Search over 12 crystals that contain cadmium for a density of 7.416 g/cm³, within 0.080 g/cm³. One Stillinger-Weber calculation per candidate, run in LAMMPS 22 Jul 2025.

The table lists the mean atomic mass, known beforehand, for each candidate.

```
candidate      structure  mean atomic mass (u)
Cd2Hg6SeS7            Cm                 108.2
Cd7HgSe2S6            Cm                  83.6
ZnCdSeS             P3m1                  72.2
ZnCd3TeSe2S         Amm2                  90.0
CdHg2SeS2         Cmc2_1                 109.4
Zn5CdSe2S4          P3m1                  60.5
ZnCd7Se8            P3m1                  92.8
Zn4Cd8Te4SeS7         P1                  82.3
Zn5CdSe6            P3m1                  76.1
CdHg2Se3              Cm                 125.1
Zn2Cd4Se3S3           Pm                  76.1
Zn3Cd3Te4SeS          P1                  96.2
```

For crystals that contain cadmium, earlier results link mean atomic mass and density: where the mean atomic mass is higher, the density is mostly higher as well. This sets the order of the search.

Run 1, Zn5CdSe6: 5.368 g/cm³. Too low. CdHg2Se3, whose mean atomic mass is 125.1 u, is higher in mean atomic mass and gives 7.419 g/cm³. This crystal is the one that was looked for, and the search ends.